The aim is a crystal with an elastic constant C12 of 145.38 GPa, within 6.00 GPa, chosen from 10 crystals of two elements. Candidates are calculated one by one with PBEsol in Quantum ESPRESSO.

Earlier calculations give me the volume per atom for each candidate, as follows.

\begin{tabular}{lrr}
\hline
candidate & structure & volume per atom (Å³) \\
\hline
BaZn & CsCl type & 31.4 \\
Cu2Se & Pn-3m & 22.6 \\
CdPd & CsCl type & 16.5 \\
Ni3Pd & Cu3Au type & 11.5 \\
VFe & CsCl type & 11.4 \\
Ir2Sb & antifluorite & 18.0 \\
Zr3Hg & Pm-3n & 21.0 \\
InGe & CsCl type & 21.8 \\
Al3Ag & P-6m2 & 16.3 \\
SiSn2 & I4\_1/amd & 22.9 \\
\hline
\end{tabular}

Among crystals of two elements, a larger volume per atom has mostly gone with a lower elastic constant C12 in earlier results, so I let that steer the search.

I start with Ni3Pd, whose elastic constant C12 comes out at 179.14 GPa. Too high, then. I move to CdPd, whose volume per atom is larger at 16.5 Å³, and get 142.94 GPa. This is close enough to the target of 145.38 GPa, so I stop here with this crystal after two runs.